The aim here is to find the number of layers at which the band gap of ZrSeS (P-3m1) reaches 0.6 eV within 0.1 eV, using PBE+D3(BJ) calculations in VASP 6.6.1. Runs are available at 1, 2, 3 and 4 layers and at no other settings, which means the setting in question can only be one of these.

The first run, at 4 layers, gives 0.2 eV. With the first run placed at an extreme setting and its result too low, the remaining choices all lay on one side of it. The search therefore continued with 2 layers, and the result there was 0.7 eV. Since the value is within the tolerance, the search ends at this run, having used two runs in total.